Calculations with PBEsol in VASP 6.6.1 were run on 10 crystals of three elements, one at a time, to find one whose density reached 6.140 g/cm³ within 0.200 g/cm³. Before the runs, the mean atomic mass of all candidates was available, as follows.

```json
[
  {"candidate": "Cr2AlC", "structure": "P6_3/mmc", "mean atomic mass (u)": 35.75},
  {"candidate": "YNiC2", "structure": "Amm2", "mean atomic mass (u)": 42.91},
  {"candidate": "MgSc2Se4", "structure": "spinel", "mean atomic mass (u)": 61.44},
  {"candidate": "Au2SnO3", "structure": "P-3m1", "mean atomic mass (u)": 93.44},
  {"candidate": "Ba2Ni3N2", "structure": "Aea2", "mean atomic mass (u)": 68.39},
  {"candidate": "Al3InN4", "structure": "Cm", "mean atomic mass (u)": 31.47},
  {"candidate": "Sr2PbSe3", "structure": "P-3m1", "mean atomic mass (u)": 103.23},
  {"candidate": "GaInP2", "structure": "P-4m2", "mean atomic mass (u)": 61.62},
  {"candidate": "LaRu3Si2", "structure": "P6/mmm", "mean atomic mass (u)": 83.05},
  {"candidate": "SrZrO3", "structure": "P4/mmm", "mean atomic mass (u)": 45.37}
]
```

Earlier results for crystals of three elements showed that those with a higher mean atomic mass mostly had a higher density. This guided the choice of candidates.

Run 1 was on Al3InN4. The density came to 4.498 g/cm³. Below target, so the search went to SrZrO3, whose mean atomic mass of 45.37 u is higher. Result: 5.283 g/cm³. From a straight line through the last two points, the target lay at a mean atomic mass of about 60.54 u. MgSc2Se4, at 61.44 u, was the closest match left, and it gave 4.176 g/cm³. For MgSc2Se4, the result moved away from the target, against the expected trend. The mean atomic mass alone did not settle it. The search was continued. Result too low. Moved to a higher mean atomic mass with LaRu3Si2 (83.05 u): 8.431 g/cm³. The last two results, joined by a straight line, placed the target near a mean atomic mass of 71.41 u. The nearest candidate left, Ba2Ni3N2 at 68.39 u, was run next and gave 5.971 g/cm³. Its result lay within the tolerance, so this was the crystal looked for. The search ended after five runs.